At which strain along [100] under uniaxial stress does the uniaxial stress of GaIn3As3P (Pmm2) come to 1.1 GPa, within 0.1 GPa? This is determined from PBEsol calculations carried out in VASP 6.6.1. Runs can be performed at -1.5, -0.75, +0.75 and +1.5 % and at no other settings.

The first run, at -0.75 %, gives -0.6 GPa.

The current value is too low. It is known that more stretching needs more tensile stress. The search therefore moves to +1.5 %, which yields 1.1 GPa.

The target, 1.1 GPa, is thus reached within the tolerance after two runs.